The question was at which pressure the volume per atom of K5AgTe3 (P-62m) reaches 38.53 Å³, within 0.30 Å³. I answered it with PBEsol calculations in GPAW. Only 0, 0.5, 1 and 2 GPa are available as settings for these runs.

First I tried 0.5 GPa and got 40.12 Å³.

With the current value too high, and given that pressure lowers the volume per atom, the sensible next step was 1 GPa. It produced 38.57 Å³. With that, the target of 38.53 Å³ is met within the tolerance, and the search is done.